## Number of layers as a control on the band gap of InS (P6_3/mmc)

Using vdW-DF-C09 in SIESTA 5.4.2, we searched for the number of layers giving a band gap of 1.06 eV for InS (P6_3/mmc), to within 0.05 eV. The available runs covered 1, 2, 3 and 4 layers and no other settings.

At 3 layers, the first result was 1.19 eV. The result exceeded the target. To find the direction, a second run followed at 4 layers, which gave 1.07 eV. That result lay close enough to the target of 1.06 eV, so no further runs were made.